Calculations with LDA in VASP are used to determine the biaxial strain in the (001) plane at which the density of Cs2GaFeS4 (C2) equals 3.84 g/cm³, within a tolerance of 0.02 g/cm³. Each run must use one of the following settings: -3, -1.5, 0, +1.5 and +3 %.

The first run, at 0 %, gives 3.94 g/cm³. It is known that stretching a crystal usually lowers its density. With the present value too high, the search therefore continues with +3 %, and the result is 3.76 g/cm³. A straight line through the last two runs reaches the target at about +1.7 %. The nearest available setting is +1.5 %, which gives 3.85 g/cm³. This result lies within the tolerance of the target, and the search ends here.